Screening crystals that contain selenium for a wanted density

Using UPET with PET-OMAD-S, candidates among 10 crystals that contain selenium are calculated one by one until one has a density of 5.3 g/cm³, within 0.1 g/cm³. Listed below is the mean atomic mass of every candidate, known in advance.

```
candidate      structure  mean atomic mass (u)
P2Se5               Fdd2                    65
Mg2HfGeSe6            R3                    77
PtGe3TeSe3        P4/mmm                    97
Zn8Hg2Te4SeS5        R3m                    84
Mg3CdSe2S2          P3m1                    51
Y4Se3S             Pm-3m                    78
Zn3Be2Te3Se2         R3m                    75
Sc2Se3              Pnma                    65
MgZn3Se4              Pm                    67
Zn5Te2Se3            R3m                    82
```

Guide for the choice: in earlier results for crystals that contain selenium, mean atomic mass and density mostly rise together. Run 1 is P2Se5. Result: 3.9 g/cm³. To bring the value up, Zn5Te2Se3 is chosen (mean atomic mass 82 u, higher). Result: 5.5 g/cm³. Drawing a straight line through the two latest points gives a mean atomic mass of roughly 80 u. Y4Se3S, with 78 u, is nearest and yields 5.8 g/cm³. For Y4Se3S the value went the wrong way. The mean atomic mass alone does not decide the outcome. Since the value is too high, a crystal with a lower mean atomic mass is chosen next. This is Zn3Be2Te3Se2, with 75 u, and it gives 5.4 g/cm³. That matches. Search done after four runs.